The question here is simple: which pressure gives TiAl (WC type) a lattice parameter a of 2.876 Å, to within 0.005 Å? We answer it step by step with MEAM calculations in LAMMPS 22 Jul 2025. Each calculation has to use one of the settings listed here: 0, 4, 8 and 12 GPa.

At 0 GPa, the first run comes out at 2.915 Å. With the value currently too high, we can use the fact that pressure usually shortens the lattice parameters. This points us to 4 GPa, which gives 2.874 Å. This is near enough to 2.876 Å, so we stop after two runs. An interpolation between the runs suggests that exactly 2.876 Å lies at about 3.80 GPa.